### Matching a wanted formation energy within crystals that contain tantalum

The goal is a crystal with a formation energy of −0.434 eV/atom. A deviation of up to 0.100 eV/atom is accepted. There are 14 crystals that contain tantalum to choose from. We calculate them one by one with PBE in SIESTA 5.4.2.

The following table lists the volume per atom of the candidates. All values come from earlier calculations.

```json
[
  {"candidate": "TaMoSi2Ge2 (Cm)", "volume per atom (Å³)": 15.2},
  {"candidate": "TaW4Mo3 (Pm)", "volume per atom (Å³)": 16.6},
  {"candidate": "Ba2TaSbO6 (R-3)", "volume per atom (Å³)": 15.9},
  {"candidate": "TiTa2Co8Ir (Cm)", "volume per atom (Å³)": 12.3},
  {"candidate": "TaWMo (Fmm2)", "volume per atom (Å³)": 16.7},
  {"candidate": "Ba2TaSnO6 (P4/mmm)", "volume per atom (Å³)": 15.2},
  {"candidate": "Ta2Mo (Fmmm)", "volume per atom (Å³)": 17.4},
  {"candidate": "TiTaNb2Re4 (P2_1/m)", "volume per atom (Å³)": 16.1},
  {"candidate": "TaW3 (Fm-3m)", "volume per atom (Å³)": 16.6},
  {"candidate": "Ta2Sb (P6_3/mmc)", "volume per atom (Å³)": 19.4},
  {"candidate": "TaNbO5 (Pmm2)", "volume per atom (Å³)": 14.2},
  {"candidate": "NaLiTa2O6 (Fm-3m)", "volume per atom (Å³)": 12.5},
  {"candidate": "TaW3 (Cmmm)", "volume per atom (Å³)": 16.6},
  {"candidate": "TiTaSi4 (Pmma)", "volume per atom (Å³)": 14.8}
]
```

Earlier work on crystals that contain tantalum shows a trend. A larger volume per atom mostly comes with a higher formation energy. The next candidate is chosen with this in mind.

The first candidate is TaMoSi2Ge2. Its formation energy comes out at −0.260 eV/atom. This is too high. So a crystal with a smaller volume per atom is next: TiTaSi4, with a volume per atom of 14.8 Å³. It gives −0.418 eV/atom. This crystal meets the target of −0.434 eV/atom. No more candidates need testing.